Which of 15 crystals that contain tin has a band gap of 0.99 eV, within 0.09 eV? The band gap is calculated with SCAN in GPAW 26.7.0, one candidate at a time. Geometries were taken from a prior relaxation with PBE+D3(BJ). Known values of the mean atomic mass for all candidates are given below.

```
candidate	structure	mean atomic mass (u)
Pt2Sn2SeS7	P3m1	77.6
SnTeS	R3m	92.8
HfSnTe2Se2	Pm	118.4
Hf2Sn2SeS7	P3m1	74.8
HfSnTeSe3	Cm	110.3
SnO2	CdI2 type	50.2
SnSe2	CdI2 type	92.2
ReSnSeS3	P3m1	80.0
ZrSnO4	P-3m1	45.7
SnSeS	P6_3mc	76.6
TiSnSe2S2	Pm	64.8
HfSnSe2S2	Pm	86.5
Sn4SeS7	Pm	64.9
TiSnSe2S2	P3m1	64.8
ZnSnO2	P4mm	54.0
```

Among crystals that contain tin, a higher mean atomic mass has mostly gone with a smaller band gap in earlier results. The search uses this to pick the next candidate. A first calculation for SnTeS yields 0.00 eV. With the value too low, the next candidate is Sn4SeS7, with a lower mean atomic mass (64.9 u). It yields 1.09 eV. The result exceeds the target. Hf2Sn2SeS7, whose mean atomic mass is higher at 74.8 u, follows and gives 0.77 eV. Closest result: Sn4SeS7, with 1.09 eV. According to the results and the search rule, the wanted mean atomic mass lies between 64.9 u and 74.8 u. None of the untried candidates has a value there.